To find the biaxial strain in the (0001) plane at which GaInSbP (P3m1) has a strain normal to the plane of 1.15 % (within 0.10 %), I did a series of PBE+D3(BJ) runs with GPAW 26.7.0. I should mention that I'm limited to -2.4, -1.2, +1.2 and +2.4 %, and runs at any other setting aren't possible.

A first calculation at +1.2 % came out at -0.53 %. Because a crystal that is stretched in a plane usually gets thinner across it, a value that is too low tells you which side of the range to search. I therefore went to -2.4 % and got 1.11 %. That falls within the tolerance, so no further runs were needed.